Problem: which of 14 crystals that contain cadmium has a maximum zone-centre phonon frequency without LO shift of 438.89 cm⁻¹, to within 10.00 cm⁻¹? We calculate the maximum zone-centre phonon frequency without LO shift with SevenNet-l3i5 in SevenNet, one candidate at a time. From earlier calculations we have the following values of bulk modulus for the candidates.

```
candidate,bulk modulus (GPa)
CaZnCdO3 (P3m1),93
Cd5Te2Se2S (R3m),39
Sc2CdSnO6 (P-6m2),126
Zn2CdHg3S6 (P3m1),55
CdCu2SnTe4 (Ama2),42
Cd4CCl4 (I4/mmm),60
Zn3Cd2Te2S3 (R3m),49
ZnCdSn2O6 (R3),130
MgCd3Se3S (R3m),47
ZnCdCuO3 (P3m1),113
Zr4Ti4CdAg3 (I4mm),104
CdPbF4 (P4/mmm),76
CdS (zinc blende),53
ZnCd4O5 (R-3m),134
```

Previous results for crystals that contain cadmium indicate that the maximum zone-centre phonon frequency without LO shift is mostly higher when the bulk modulus is higher. That helps us choose among the candidates. The first calculation, for Cd4CCl4, gives 411.87 cm⁻¹. The result is below target, so CdPbF4, with a higher bulk modulus of 76 GPa, is next. It gives 342.81 cm⁻¹. For CdPbF4 the rule of thumb fails, since its result lies further from the target. Other factors besides the bulk modulus matter, and the search continues. With the value too low, the next choice is Zr4Ti4CdAg3, which has a higher bulk modulus of 104 GPa and gives 212.66 cm⁻¹. Here the trend breaks down: Zr4Ti4CdAg3 ends up further from the target. We keep in mind that the bulk modulus is only a rough guide and continue. As the value falls short of the target, the next candidate is chosen with a higher bulk modulus. This is ZnCd4O5 (134 GPa), which yields 433.22 cm⁻¹. So this is the crystal we were looking for.